At which strain along [11-20] under uniaxial stress does the band gap of BN (wurtzite) reach 5.134 eV, within 0.010 eV? I answer this with PBE calculations in ABINIT 10.8.3. Available settings: -2.4, -1.6, -0.8 and 0 %. Calculations at other settings are not possible.

The first run, at 0 %, gives 5.204 eV. My first run used the setting at one end of the range, and its result came out too high. That leaves only settings on one side, so I ran -1.6 % next, which gives 5.067 eV. Drawing a straight line through the last two results puts the target near -0.82 %. At -0.8 %, the nearest setting, I obtain 5.139 eV. It matches the target of 5.134 eV within the tolerance. Search complete.